Which of 8 films that contain tin had an ionisation energy of 5.0 eV, within 0.1 eV? The ionisation energy was calculated for one candidate at a time with MS2 in VASP 6.6.1. The calculations started from structures that had already been relaxed with PBEsol.

Below are the candidates together with their band gap, as found in earlier calculations.

```
candidate       crystal structure                     film  band gap (eV)
MgZn2SnO4(010)                  –  11 Å, Sn at the surface            2.1
Sn2SeS(11-20)                R-3m                    4.1 Å            1.4
Si3Ge2Sn(010)                Imm2          8.1 Å, H-capped            1.2
ZnSnP2(110)                 I-42d                    7.9 Å            0.8
SnF2(001)                P4_12_12                   12.4 Å            3.5
SnS(010)                     Pnma                    6.0 Å            0.7
SnSiO4(010)                  Cmmm                   12.9 Å            1.8
SnPb5Se6(010)                C2/m                   12.9 Å            0.6
```

Among films that contain tin, a larger band gap had mostly gone together with a higher ionisation energy in earlier results. The search made use of this. First came MgZn2SnO4(010), and its ionisation energy turned out to be 5.6 eV. The value was too high, pointing to a smaller band gap. The next candidate, Sn2SeS(11-20) with 1.4 eV, gave 5.0 eV. The match was close enough to 5.0 eV, and the search among the crystals ended with this one.